Which of 14 crystals that contain zirconium reaches a formation energy of -2.585 eV/atom, within 0.100 eV/atom? To answer this, I computed the formation energy of one candidate at a time with PBEsol in the unnamed code.

The mean nearest-neighbour distance of every candidate is known from earlier calculations and is given in the following table.

| candidate | structure | mean nearest-neighbour distance (Å) |
|---|---|---|
| ZrTi2Co2 | I4/mmm | 2.459 |
| ZrSiO4 | I4_1/a | 1.738 |
| Zr4C3O | R-3m | 2.282 |
| ZrSn2 | Cmcm | 2.957 |
| ZrSi2GeO8 | Pm | 1.839 |
| ZrWGe2 | P-6m2 | 2.563 |
| Zr2TiGe3O9 | Amm2 | 1.910 |
| ZrHfMo2N4 | P2/m | 2.198 |
| ZrHfO4 | Pc | 2.062 |
| ZrTi3N4 | P4/mmm | 2.087 |
| Zr3Ge3N8 | R-3m | 2.041 |
| ZrTiGe2O8 | C222 | 1.918 |
| ZrZnN2 | P3m1 | 2.024 |
| Zr4As3N | Pm-3m | 2.620 |

I chose candidates using a trend seen in earlier results for crystals that contain zirconium: those with a larger mean nearest-neighbour distance mostly also have a higher formation energy. The first candidate was ZrTiGe2O8, for which I obtained a formation energy of -2.444 eV/atom. With the result too high, I selected Zr2TiGe3O9, which has a smaller mean nearest-neighbour distance of 1.910 Å. It yielded -2.327 eV/atom. With Zr2TiGe3O9, the value went the wrong way, despite the rule of thumb. I conclude that the mean nearest-neighbour distance is not all that counts, and I continued with the remaining candidates. Since the result is above the target, the next candidate was ZrSi2GeO8, with a smaller mean nearest-neighbour distance of 1.839 Å. This gave -2.567 eV/atom. This matches the target of -2.585 eV/atom within the tolerance, so the search ended here after three runs.